The search described below seeks the biaxial strain in the (100) plane at which ZrTiO4 (Cmmm) has a volume per atom of 10.971 Å³, within 0.030 Å³, with every run done with LDA in CP2K 2026.2. Runs are available at -1.6, -0.8, 0, +0.8 and +1.6 % and at no other settings, which means the setting in question can only be one of these.

At +0.8 %, the first value obtained is 11.365 Å³. It is known that stretching a crystal usually gives it more volume. With the current value too high, this pointed the search toward −0.8 %, and the run there gave 11.092 Å³. From a straight line through the last two runs, the target should be reached at about −1.51 %. The next run is therefore made at −1.6 %, the nearest setting available, and gives 10.955 Å³. Since the value is within the tolerance, the search ends at this run, having used three runs in total.